The search covers 12 crystals of the CsCl type and looks for a transverse speed of sound of 3.72 km/s, allowing 0.04 km/s. Candidates are calculated singly with PET-OMat-S, using UPET 0.3.1.

Earlier calculations already provide the mean nearest-neighbour distance for every candidate, and these values are collected in the following table.

| candidate | mean nearest-neighbour distance (Å) |
|---|---|
| ThBi | 3.416 |
| MnRu | 2.592 |
| YCu | 3.006 |
| VRu | 2.603 |
| VCr | 2.524 |
| FeCo | 2.461 |
| TiCu | 2.664 |
| ScCo | 2.703 |
| ScCu | 2.815 |
| InRu | 2.802 |
| YRh | 2.972 |
| BeNi | 2.254 |

In earlier results for crystals of the CsCl type, crystals whose mean nearest-neighbour distance is larger mostly have a transverse speed of sound that is lower, which serves as a guide for the selection. The first candidate is YCu, whose transverse speed of sound comes out as 2.36 km/s. The result falls short of the target, so the search moves to BeNi, whose mean nearest-neighbour distance of 2.254 Å is smaller. It gives 3.70 km/s. Since the result lies within the tolerance around the target of 3.72 km/s, this crystal is the one sought, and the search is complete.